Density of TiNb4C2N3 (R-3m) as a function of pressure

At which pressure does the density of TiNb4C2N3 (R-3m) come to 7.603 g/cm³, within 0.009 g/cm³? Runs with PBE in Quantum ESPRESSO 7.5 were made to find out. Runs were possible only at the following settings: 0, 2.5, 5 and 7.5 GPa.

The run at 7.5 GPa came first and gave 7.666 g/cm³. With the value so far too high, the search moved to the side indicated by the physics, because pressure raises the density. The run at 5 GPa gave 7.606 g/cm³. With this the target was reached within the tolerance. The search took two runs in total.